### Which pressure gives the wanted band gap for SrCaHf2O6 (P4/mmm)

Target: a band gap of 3.81 eV for SrCaHf2O6 (P4/mmm), within 0.01 eV. The setting to vary is the pressure. All runs use PBE in GPAW 26.7.0. Before these calculations, the structures had been relaxed with PBEsol. Only 0, 2.5, 5 and 10 GPa can be used. Other settings are not available for runs.

A first calculation at 0 GPa gives 3.77 eV.

Run one sat at the edge of the available settings. It came out too low. The remaining candidates all lie on one side. Next is 5 GPa. Its value is 3.81 eV. The target is met. The search ends here, after two runs.